Here the search runs over 10 crystals that contain silicon, seeking a maximum zone-centre phonon frequency without LO shift of 476.5 cm⁻¹ within 5.0 cm⁻¹. We compute one candidate at a time, with revPBE in VASP. We already have the mean atomic mass for all candidates. These values are listed here.

| candidate | mean atomic mass (u) |
|---|---|
| WSi2 (P6_222) | 80.0 |
| Pt2Si (I4/mmm) | 139.4 |
| Si2Ge (P3m1) | 42.9 |
| Si7Ge (P-4m2) | 33.7 |
| Si3Ge (P3m1) | 39.2 |
| Si2Ge3Sn (I-4m2) | 65.5 |
| SiC (wurtzite) | 20.0 |
| SiGe (P-3m1) | 50.4 |
| SiGe7 (Amm2) | 67.1 |
| Si5Ge (Imm2) | 35.5 |

Among crystals that contain silicon, a higher mean atomic mass has mostly gone together with a lower maximum zone-centre phonon frequency without LO shift in earlier results, and we use this to choose.

The search begins with Si2Ge, which gives 468.3 cm⁻¹. The value is below the target, so we turn to a crystal with a lower mean atomic mass. For Si3Ge, at 39.2 u, the result is 476.2 cm⁻¹. The search is therefore over: this crystal meets the requirement.